**Finding the biaxial strain in the (0001) plane that gives LiNbO3 (R3c) the wanted in-plane stress**

The question for LiNbO3 (R3c) is which biaxial strain in the (0001) plane puts its in-plane stress at 4.40 GPa, allowing 0.50 GPa either way. We find out with r2SCAN calculations in the unnamed code. Calculations were possible only at -2, -1, +1 and +2 %.

We start at -2 %, which gives -4.97 GPa.
The value so far is too low. Since more stretching needs more tensile stress, the next setting should lie on the side that corrects this, so we try -1 %, which gives -2.39 GPa.
The straight line through the last two points meets the target at roughly +1.6 %. At +2 %, the closest available setting, the result is 4.20 GPa.
Since the result now agrees with the target within the tolerance, no further runs are needed.

For reference, every run from this section is collected in the following table, in the order it was carried out.

```
strain (%)  in-plane stress (GPa)
-2                          -4.97
-1                          -2.39
2                            4.20
```